Calculations with LDA in CP2K 2026.2 are run on one candidate at a time to find which of 11 crystals that contain aluminium has a formation energy of -1.193 eV/atom, within 0.050 eV/atom.

Below is the mean nearest-neighbour distance of each candidate, taken from earlier calculations.

| candidate | structure | mean nearest-neighbour distance (Å) |
|---|---|---|
| AlInCu2O4 | R-3m | 1.8830 |
| Al2In4AsPN4 | Cm | 2.0727 |
| AlGa2N3 | P3m1 | 1.9041 |
| Al3P2N | I-4m2 | 2.1468 |
| AlGa2InAs4 | I-42m | 2.4562 |
| Zr10AlGaSn6 | P-31m | 2.8212 |
| Al5Sb2As2P | Cm | 2.4512 |
| ScAl2InN4 | I-4 | 1.9405 |
| AlGa2In3Sb6 | P31m | 2.6763 |
| Sc8AlInN10 | P2/m | 2.1824 |
| AlB7N8 | Imm2 | 1.4659 |

Among crystals that contain aluminium, a larger mean nearest-neighbour distance has mostly gone with a higher formation energy in earlier results. The choice follows this.

A first calculation, for Al5Sb2As2P, gives -0.373 eV/atom. The last result is too high, so a crystal with a smaller mean nearest-neighbour distance comes next: AlGa2N3, at 1.9041 Å. It gives -1.125 eV/atom. By a linear estimate, the target corresponds to a mean nearest-neighbour distance of about 1.8546 Å. Of the remaining candidates, AlInCu2O4 is closest at 1.8830 Å. Its result is -1.705 eV/atom. Search closed without a match. On the results so far and the rule guiding the search, the wanted crystal should have a mean nearest-neighbour distance between 1.8830 Å and 1.9041 Å, but none of the untried candidates falls within that range. The nearest result was that of AlGa2N3, at -1.125 eV/atom.